### Finding the strain along [010] under uniaxial stress at which V2MoO8 (Cmm2) reaches a target band gap

The task is to tune the strain along [010] under uniaxial stress for V2MoO8 (Cmm2) until its band gap is 0.91 eV, give or take 0.01 eV. Each run is a PBEsol calculation in the unnamed plane-wave code. Runs are possible only at -2.25, -1.5, -0.75 and 0 %.

The first run is at 0 %. It gives 0.83 eV. As the first run was made at an end of the range and fell short, there is just one direction left to explore. Trying -0.75 % gives 0.85 eV. The last step went the right way, but not far enough. So we go further, to -2.25 %. This gives 0.91 eV. The result lies within the tolerance, so the search is over.